On the choice of strain along [0001] under uniaxial stress that gives SiC (R3m) a desired density

We ask what strain along [0001] under uniaxial stress brings the density of SiC (R3m) to 3.116 g/cm³, allowing a deviation of 0.008 g/cm³. The answer is sought through calculations with PBEsol in VASP. It should be kept in mind that the available settings are restricted to 0, +1.5, +3 and +4.5 %, and no calculation can be performed between or beyond them.

At 0 %, the starting point, the result is 3.216 g/cm³. It is known that stretching a crystal usually lowers its density. With the current value too high, this fixes the side on which the search must continue, and the run with +3 % returned 3.138 g/cm³. A straight line through the last two runs reaches the target at about +3.8 %. The nearest available setting is +4.5 %, which gives 3.098 g/cm³. With +3 % and +4.5 % adjacent among the available settings and their results lying on opposite sides of 3.116 g/cm³, no setting remains that could satisfy the tolerance. The nearest result, 3.098 g/cm³, comes from +4.5 %. A linear estimate between the two suggests that the target would be met at about +3.8 %.